Finding the biaxial strain in the (001) plane at which Al3Sb2As (Imm2) reaches a target band gap

The question is at which biaxial strain in the (001) plane the band gap of Al3Sb2As (Imm2) reaches 1.51 eV, within 0.02 eV. We answer it with HSE06@PBE calculations in GPAW 26.7.0. The atoms sit where a prior LDA relaxation put them. Any run has to use one of 0, +0.8, +1.6 and +2.4 %. Settings in between are not available.

The first run, at 0 %, gives 1.59 eV. The first run used an end of the available range and gave a value above the target. Only settings on one side remain, so +1.6 % is run next. It gives 1.55 eV. That step went the right way but not far enough, so we go on to +2.4 %. It gives 1.45 eV. The target 1.51 eV falls between the results for +1.6 % and +2.4 %, which sit next to each other in the list of settings. Both miss the tolerance. The best we can do is +1.6 %, with 1.55 eV. Interpolating linearly, the target would be hit at about +1.92 %.